Selecting a crystal from crystals of four elements by its effective hole mass

An effective hole mass of 3.0 mₑ, within 0.1 mₑ, is the target. The 11 candidates are crystals of four elements, and each is calculated individually with PBEsol in VASP 6.6.1.

The table below lists the band gap for each candidate. The values come from earlier calculations.

| candidate | structure | band gap (eV) |
|---|---|---|
| KCuAgI3 | Pmm2 | 1.5 |
| Sc2SeSO | P6_3mc | 0.3 |
| NaAsNCl | R3m | 1.1 |
| K2Al2Sb2O7 | P-3m1 | 3.4 |
| MgPb2TeSe2 | P-3m1 | 0.4 |
| SrCaI2F2 | R-3m | 2.9 |
| GaCd2AgS4 | Pmn2_1 | 1.0 |
| SrLi3GaTe4 | P-43m | 0.8 |
| LiLa4AuO8 | Cmmm | 1.7 |
| AlIn3Hg2Te8 | C2 | 0.6 |
| K2Ge2I3Br3 | Cm | 0.6 |

Earlier results for crystals of four elements point to a relation between band gap and effective hole mass. A larger band gap mostly comes with a larger effective hole mass. The search is guided by this relation.

Beginning with GaCd2AgS4, the calculated effective hole mass is 0.4 mₑ. Being below the target, this calls for a candidate with a larger band gap. SrCaI2F2, at 2.9 eV, gives 0.6 mₑ. A result that is too low calls for a larger band gap. The candidate K2Al2Sb2O7 has 3.4 eV. It yields 2.9 mₑ. The target was 3.0 mₑ, and this result lies within the tolerance. This crystal is therefore the one that was sought.